Finding the biaxial strain in the (0001) plane that gives MgCN2 (R-3m) a target minimum direct gap

Target: a minimum direct gap of 4.347 eV for MgCN2 (R-3m), to within 0.020 eV, by varying the biaxial strain in the (0001) plane. Calculations were done with PBEsol in Quantum ESPRESSO 7.5. The settings open to us are limited to -1.2, 0, +1.2 and +2.4 %.

The first run, at 0 %, gives 4.497 eV.

Too high, but a single run gives no direction, so we added a run at +1.2 %. It gives 4.405 eV.

From the last two runs, a linear estimate gives roughly +2.0 %. The run at +2.4 %, the closest available, yields 4.316 eV.

Neither +1.2 % nor +2.4 % gets within the tolerance of the target, although 4.347 eV lies between their results and the two settings are neighbours. The nearer is +2.4 %, giving 4.316 eV. Interpolating linearly gives about +2.0 %.